At which strain along [100] under uniaxial stress does the band gap of Ba2In2O5 (Ima2) reach 2.314 eV, within 0.005 eV? We answer this with HSE06@PBE calculations in GPAW 26.7.0. The underlying crystal structures were obtained by relaxation with PBEsol. The accessible settings are restricted to -2.25, -1.5, -0.75 and 0 %.

Starting at 0 % gives 2.252 eV. The first run, at an extreme setting, gave a value too low, so only settings on one side remain. -0.75 % is next and gives 2.284 eV. From a straight line through the last two points, the target lies near -1.45 %. The run at -1.5 %, closest to it, yields 2.316 eV. This is within tolerance of the target, and no further runs are needed.

The following table collects all runs above, in order of execution.

| strain (%) | band gap (eV) |
|---|---|
| 0 | 2.252 |
| -0.75 | 2.284 |
| -1.5 | 2.316 |